The search varies the share of Ba replaced by Sr until the lattice parameter a of BaFeO3 (cubic perovskite) matches 3.847 Å within 0.008 Å, using r2SCAN in the unnamed plane-wave code. Only the settings 0, 33.3, 66.7 and 100 % are available for this search.

At 0 %, the first calculation gives 3.939 Å. The first result, from a setting at the end of the range, lies above the target. The remaining settings all lie on one side, and the search picks 33.3 % from them. This run returns 3.904 Å. The last two runs, joined by a straight line, point to about 88 %. The search takes 100 %, the nearest available, and obtains 3.828 Å. The target lies between the results at 33.3 % and 100 %, so the next run uses 66.7 %, which lies between them. It gives 3.868 Å. No available setting meets the target of 3.847 Å. It lies between the results for the neighbouring settings 66.7 % and 100 %, neither of which comes close enough. The nearer one, 100 %, gives 3.828 Å, and linear interpolation places the target near 84 %.